Which of 12 crystals of space group Fm-3m has a formation energy of −2.73 eV/atom, within 0.10 eV/atom? The formation energy is calculated with PBE in GPAW, one candidate at a time.

Earlier calculations give the following values of mean nearest-neighbour distance for the candidates:

```
candidate   mean nearest-neighbour distance (Å)
NaGa3                                     2.966
Ba2TaBiO6                                 2.252
ScTaPb2S6                                 2.632
TaFePb2O6                                 2.176
Sr2ZrGeO6                                 2.119
ScTaPb2O6                                 2.190
ScTaPb2Se6                                2.759
MgPb2TeO6                                 2.135
ZrTaF6                                    2.070
BaCaTi2O6                                 2.146
K2SeBr6                                   2.861
CdCu6Cl8                                  2.597
```

Earlier results for crystals of space group Fm-3m show that a larger mean nearest-neighbour distance mostly goes with a higher formation energy. This guides the choice among the candidates.

The first candidate is Ba2TaBiO6, with a formation energy of −2.49 eV/atom.

The result is too high, so TaFePb2O6 follows, with a smaller mean nearest-neighbour distance of 2.176 Å. It yields −1.71 eV/atom.

With TaFePb2O6, the result moves away from the target despite its mean nearest-neighbour distance. The search proceeds. Since the value is too high, the search moves to a smaller mean nearest-neighbour distance: Sr2ZrGeO6 (2.119 Å), giving −2.77 eV/atom.

The result is within the tolerance, and this crystal is the one sought.